**Tuning the lattice parameter b of Ca2VN3 (C2/c) by pressure**

At which pressure does Ca2VN3 (C2/c) have a lattice parameter b of 10.3408 Å, within 0.0100 Å? We answer this question with MACE-MPA-0 calculations in MACE. Our runs are limited to the settings 0, 2, 4 and 6 GPa.

At 0 GPa, our first run yields 10.4786 Å.

So far the result is too high. We know that pressure usually shortens the lattice parameters. This points to 2 GPa, which yields 10.4048 Å.

From a linear estimate based on the last two runs, we expect the target near 3.7 GPa. We run at 4 GPa, the closest available setting, and obtain 10.3414 Å.

The search stops here, with three runs in total, because this value matches 10.3408 Å closely enough.